## Selecting one of the crystals of three elements by its Debye temperature

The question here is which of 12 crystals of three elements has a Debye temperature of 167 K, to within 10 K. I calculated the Debye temperature of the candidates one after another with PET-OMat-S+D3(BJ), using UPET.

The following table gives the previously calculated mean nearest-neighbour distance for each candidate.

```
candidate  structure  mean nearest-neighbour distance (Å)
Zn2HgS3          R3m                               2.3615
ScInN2            C2                               2.2507
NbGaO4         I-4m2                               1.9819
Cu3SbS3          R3c                               2.2736
AlInBi2        P-4m2                               2.8101
Hf3VO8            Cm                               1.9429
LaYSe3          Pnma                               2.8290
La2Se2S        P-6m2                               2.8871
TaNbSb2           Cc                               2.7733
Al5Sb2P3       I-4m2                               2.4421
In5As4P           Cm                               2.6110
Ge3Sn3N8          R3                               1.9003
```

I chose candidates using a trend seen in earlier results for crystals of three elements: those with a larger mean nearest-neighbour distance mostly have a lower Debye temperature.

1. I started the search with NbGaO4, whose Debye temperature came out as 416 K.
2. With the result too high, I selected TaNbSb2, which has a larger mean nearest-neighbour distance of 2.7733 Å. It yielded 304 K.
3. The result lies above the target, which calls for a larger mean nearest-neighbour distance. I took LaYSe3, at 2.8290 Å, and its calculation gave 226 K.
4. This is too high, so I turned to a crystal with a larger mean nearest-neighbour distance: La2Se2S, whose mean nearest-neighbour distance is 2.8871 Å. It gave 163 K.

With this result inside the tolerance, I identified this crystal as the one sought.